Tuning the minimum direct gap of WSnO5 (Pm) through the strain along [001] under uniaxial stress

The task was to set the strain along [001] under uniaxial stress so that WSnO5 (Pm) had a minimum direct gap of 1.084 eV, within 0.009 eV. Calculations with r2SCAN in VASP answered it. The crystal structures had been relaxed with PBEsol before these calculations. We could run the calculations at 0, +1.2, +2.4 and +3.6 % and at no other settings.

A first run at 0 % came out at 1.103 eV. The first run sat at the edge of the available settings, and its value came out too high. That left one side to search. +2.4 % came next and gave 1.019 eV. One result at 0 % was on one side and one at +2.4 % on the other. We ran at +1.2 %, between them, and got 1.057 eV. No setting met the tolerance. The target of 1.084 eV lay between the results of two neighbouring settings, 0 % and +1.2 %. Of the two, 0 % came closer, with 1.103 eV. Joining the two results by a straight line gave about +0.5 % for the target.